**Which biaxial strain in the (0001) plane sets the strain normal to the plane of TiSnSe2S2 (P3m1) to a given value**

Target: strain normal to the plane of TiSnSe2S2 (P3m1) equal to -0.4 % within 0.1 %, varying biaxial strain in the (0001) plane. Method rVV10, code unnamed. Only -1, -0.5, +0.5 and +1 % can be run, and nothing in between.

At -1 % the result is 0.8 %. The value so far is too high. Since a crystal that is stretched in a plane usually gets thinner across it, the next setting to try is -0.5 %, which gives 0.4 %. A straight line through the last two runs hits the target at about +0.50 %. The nearest available setting is +0.5 %, which gives -0.4 %. The target was -0.4 %, and this result is within the tolerance, which ends the search.